# Adjustment of strain along [001] under uniaxial stress toward a set mean nearest-neighbour distance for TiNiSi (half-Heusler)

The aim was to find the strain along [001] under uniaxial stress at which the mean nearest-neighbour distance of TiNiSi (half-Heusler) reached 2.4094 Å, within 0.0008 Å. Calculations with PET-OMat-S in UPET were used. Runs were possible only at -1.2, 0, +1.2 and +2.4 %.

The search started at 0 %, which gave 2.4149 Å. The last value came out too high. As stretching a crystal usually moves its atoms apart, the appropriate side was clear, and -1.2 % produced 2.4098 Å. This was close enough to 2.4094 Å to end the search. In total it took two runs.